Which of 11 crystals that contain antimony had a longitudinal speed of sound of 5.805 km/s, within 0.100 km/s? To find out, we calculated the longitudinal speed of sound of one candidate at a time, using PBEsol in VASP 6.6.1. The mean atomic mass of each candidate was known beforehand and is listed below.

```
candidate	structure	mean atomic mass (u)
InAuPdSb	P3m1	135
B3SbAsP	P3m1	43
Ga2InSb3	C222	103
LuY3Pt4Sb4	P-43m	142
SrCa2Sb2	P-3m1	82
GaSb3P4	Cm	70
Al3GaSbAs3	Amm2	62
Al3In3SbAs3P2	P31m	69
GaB2SbP2	P3m1	46
Al5SbAs3P	Cm	51
AlIn2SbAs2	I-4m2	88
```

We used a trend seen in earlier results for crystals that contain antimony: those with a higher mean atomic mass mostly had a lower longitudinal speed of sound. This guided which candidate we picked. The first candidate was Al3In3SbAs3P2, and its longitudinal speed of sound came out as 4.836 km/s. The result was below the target. We therefore picked GaB2SbP2, with a lower mean atomic mass of 46 u, and got 6.803 km/s. Using a linear estimate from the last two results, we expected the target at a mean atomic mass of about 58 u. Among the remaining candidates, Al3GaSbAs3 was nearest, at 62 u. It gave 5.149 km/s. From a linear estimate through the last two points, the target lay near a mean atomic mass of 56 u. The nearest candidate left was Al5SbAs3P, with 51 u. Its result was 5.779 km/s. Since this matched the target of 5.805 km/s closely enough, we had found the crystal we wanted.